# Determination of the strain along [010] under uniaxial stress that gave Pb3TeSe2 (Immm) the wanted volume per atom

The task was to find the strain along [010] under uniaxial stress at which the volume per atom of Pb3TeSe2 (Immm) reached 31.40 Å³, within 0.03 Å³. This was determined with PBE calculations in VASP 6.6.1. Runs were restricted to -2.4, -1.6, -0.8 and 0 %.

A first calculation at 0 % returned 31.85 Å³. It was known that stretching a crystal usually gives it more volume. As the current value was too high, the search moved to -0.8 %, which gave 31.64 Å³.

A linear estimate from the last two results put the target at about -1.71 %. The run was made at -1.6 %, the closest setting, and gave 31.42 Å³. This satisfied the target value, 31.40 Å³, within the tolerance. The search was stopped after three runs.